Here is the question. At which biaxial strain in the (001) plane does the volume per atom of Mn3CoNi4 (Cmmm) reach 11.96 Å³, within 0.02 Å³? We answer it with PET-OMat-S calculations in UPET 0.3.1. There are runs at -1.6, -0.8, 0, +0.8 and +1.6 %. Those are the only settings we can use.

First try: 0 %. That gives 11.80 Å³.

The value came out too low. What we know is that stretching a crystal usually gives it more volume. So +1.6 % is the sensible next step. It gives 12.04 Å³.

Use the last two points for a linear estimate. That gives about +1.07 %. The available setting nearest to it is +0.8 %, with 11.92 Å³.

The search ends without a match. The results for +0.8 % and +1.6 % lie on either side of 11.96 Å³. These settings are neighbours, and neither is within the tolerance. +0.8 % is closest, with 11.92 Å³. Between them, a straight line crosses the target at about +1.07 %.